Target: an effective hole mass of 0.147 mₑ ± 0.020 mₑ for In2AsP (Cm). Parameter varied: share of In replaced by Al. Method: r2SCAN, VASP. No setting other than 0, 25, 62.5, 75 and 100 % can be used in the runs.

Run 1, at 100 %, gives 0.314 mₑ.

The first run used an end setting of the range and its result was too high, so only settings on one side remain. The next is 62.5 %, which gives 0.282 mₑ.

Not far enough yet. The next setting, 25 %, lies further in the same direction and returns 0.186 mₑ.

On a linear estimate the target lies at about 10 %. Of the settings available, 0 % is nearest. It gives 0.095 mₑ.

The target of 0.147 mₑ falls between the results for 0 % and 25 %, which are neighbouring settings, and no available setting lies between them. Both results miss the tolerance. The better of the two is 25 %, with 0.186 mₑ, and a straight-line estimate puts the target at about 14 %.